Goal: find, among 10 crystals with the spinel structure, a crystal whose elastic constant C11 is 375.2 GPa give or take 10.0 GPa. Method: MACE-MPA-0, code: MACE, one crystal per run.

Before starting, it helps to have the volume per atom of each candidate at hand. These values come from earlier calculations:

\begin{tabular}{lr}
\hline
candidate & volume per atom (Å³) \\
\hline
CaY2Se4 & 31.394 \\
Sc2CdO4 & 13.303 \\
MgAl2O4 & 9.700 \\
Hf2SiN4 & 11.550 \\
Mg2SnO4 & 11.621 \\
In2CuO4 & 13.199 \\
Zr2SiN4 & 11.891 \\
V2ZnSe4 & 21.490 \\
Cd2SnO4 & 14.401 \\
Lu2ZnS4 & 22.707 \\
\hline
\end{tabular}

Earlier results for crystals with the spinel structure show that those with a larger volume per atom mostly have a lower elastic constant C11. We use this to guide the choice among the candidates.

We start with Cd2SnO4, which gives 152.3 GPa. Too low. The next candidate is Hf2SiN4, with a smaller volume per atom of 11.550 Å³, and it gives 439.9 GPa. From the two latest results, a straight line gives a volume per atom of roughly 12.191 Å³. Among those left, Zr2SiN4 is nearest with 11.891 Å³, and its result is 379.7 GPa. This is within the tolerance, so the search ends with this crystal after three runs.